**Crystals of space group Fm-3m that contain palladium screened for a target bulk modulus**

We search 8 crystals of space group Fm-3m that contain palladium for a bulk modulus of 173 GPa, within 1 GPa. Each candidate needs its own calculation. These use PBEsol in the unnamed code.

We start from known values. The table shows the formation energy of each candidate, taken from earlier calculations.

```
candidate  formation energy (eV/atom)
Ba2ZrPdO6                     −2.4747
InPd6Sn                       −0.4982
AlPd7                         −0.3283
TiPd7                         −0.3336
Sr2ZrPdO6                     −2.4581
Cu7Pd                         −0.0445
Ni7Pd                          0.0352
InPd7                         −0.2355
```

We know something about crystals of space group Fm-3m that contain palladium from earlier results. Their formation energy and bulk modulus mostly rise together. So a candidate with a higher formation energy likely has a higher bulk modulus.

Ni7Pd is calculated first. Its bulk modulus is 222 GPa.

The result is above the target. The next candidate should have a lower formation energy. We take Ba2ZrPdO6, whose formation energy is −2.4747 eV/atom. It gives 167 GPa.

Draw a straight line through the last two points. It meets the target at a formation energy of about −2.2009 eV/atom. We take Sr2ZrPdO6, with −2.4581 eV/atom, which gives 173 GPa.

The tolerance is met. We have found the crystal we were looking for.